### How the biaxial strain in the (110) plane sets the density of ZnO2 (Pa-3)

In this example, the question is at which biaxial strain in the (110) plane the density of ZnO2 (Pa-3) reaches 5.667 g/cm³, within 0.005 g/cm³. To answer it, we run calculations with r2SCAN+D4 in the unnamed plane-wave code. For this question, the allowed settings are -0.5, 0, +0.5 and +1 %. A run at any other setting is not possible.

Our first try is at 0 %, and it gives 5.638 g/cm³.

So far the value is too low. Since stretching a crystal usually lowers its density, the next setting should lie on the side this points to, so we try -0.5 %. It gives 5.668 g/cm³.

We are now within the tolerance, which ends the search after two runs.

By interpolating between the runs, we estimate that exactly 5.667 g/cm³ is reached at about -0.483 %.